The aim of this search is to identify, among 13 crystals of four elements, one whose longitudinal speed of sound equals 5.300 km/s to within 0.300 km/s. Each candidate was calculated individually with UPET at the PET-MAD-S 1.6 level.

For reference, the values of volume per atom obtained in earlier calculations are summarised below for all candidates.

\begin{tabular}{lrr}
\hline
candidate & structure & volume per atom (Å³) \\
\hline
TaNb2VN4 & Pmm2 & 10.34 \\
Li2MoGeS6 & R-3 & 17.61 \\
Mg3Zn3SeS5 & P3m1 & 21.64 \\
AlB5P5N & P31m & 11.78 \\
AlCdAgTe3 & Cm & 32.18 \\
GaInSbAs & R3m & 28.81 \\
Hf2TaNbC4 & Imma & 11.71 \\
Al2GaBiAs2 & I-4m2 & 25.75 \\
YGaIn4N6 & Cm & 15.23 \\
Al2GaBN4 & I-42m & 9.33 \\
Tl2SnAs2S6 & P-3 & 26.07 \\
Pd4Bi4TeSe3 & R3 & 23.65 \\
Ga2Cu2Te3S & C2 & 24.96 \\
\hline
\end{tabular}

Among crystals of four elements, a larger volume per atom has in earlier results mostly gone with a lower longitudinal speed of sound. The selection of candidates was guided accordingly. For Tl2SnAs2S6, taken first, the result is 3.136 km/s. As the result falls short of the target, we turned to Li2MoGeS6, whose volume per atom is smaller (17.61 Å³). The calculated value is 5.251 km/s. Its value matches the target of 5.300 km/s within the tolerance, so this is the crystal being looked for.